This entry records a search among 15 point defects in crystals that contain nitrogen for one with a defect formation energy of −2.435 eV, within 0.200 eV. Candidates are calculated one after another with PBE, using the unnamed code. The outward shift of the neighbours of each candidate, known from earlier calculations, is listed below.

| candidate | crystal structure | defect | mean outward shift of neighbours (Å) |
|---|---|---|---|
| Y3InN4 | R-3m | In vacancy, +1.2% biaxial strain in the (0001) plane, cell of 31 atoms | 0.129 |
| Si2GeN4 | I-42d | Si vacancy, cell of 27 atoms | 0.109 |
| ZrHf2CN2 | P3m1 | Hf-on-Zr antisite, cell of 24 atoms | −0.019 |
| InAlN2 | I-42d | N vacancy, cell of 31 atoms | 0.204 |
| ZrHfCN | Pmn2_1 | Zr-on-Hf antisite, cell of 32 atoms | 0.013 |
| Sc8Al2GaInN12 | P-1 | N vacancy (site 6 of 6), cell of 23 atoms | 0.062 |
| AlGaB4N6 | Cm | N vacancy (site 4 of 6), cell of 35 atoms | 0.180 |
| SiGe5N8 | Pm | Si-on-Ge antisite (site 1 of 5), cell of 42 atoms | −0.091 |
| Ti2N | P4_2/mnm | Ti vacancy, cell of 23 atoms | 0.026 |
| Al2Ga2AsPN2 | P2 | Ga-on-P antisite, cell of 32 atoms | 0.160 |
| WMoN2 | P6_3/mmc | Mo-on-W antisite, +0.75% biaxial strain in the (0001) plane, cell of 32 atoms | 0.011 |
| Li3N | P6/mmm | Li vacancy (2-fold site), +1% biaxial strain in the (0001) plane, cell of 31 atoms | 0.056 |
| Ta2Nb3N5 | P-6m2 | N vacancy (site 3 of 3), cell of 39 atoms | 0.015 |
| AlGaIn4N6 | Cm | In vacancy (site 1 of 4), cell of 35 atoms | 0.200 |
| ZrHf2N4 | Pm | Zr-on-Hf antisite (site 4 of 4), cell of 28 atoms | 0.012 |

Earlier results for point defects in crystals that contain nitrogen show that those with a larger outward shift of the neighbours mostly have a higher defect formation energy, which guides the choice of candidate.

Starting with the In vacancy in AlGaIn4N6, the result is 5.685 eV. Too high, so the Hf-on-Zr antisite in ZrHf2CN2 is chosen next for its smaller outward shift of the neighbours of −0.019 Å. Its result is 0.033 eV. The value is above the target. The next candidate has a smaller outward shift of the neighbours: the Si-on-Ge antisite in SiGe5N8, at −0.091 Å, which gives −2.327 eV. The search is complete after three runs, as this is the crystal sought.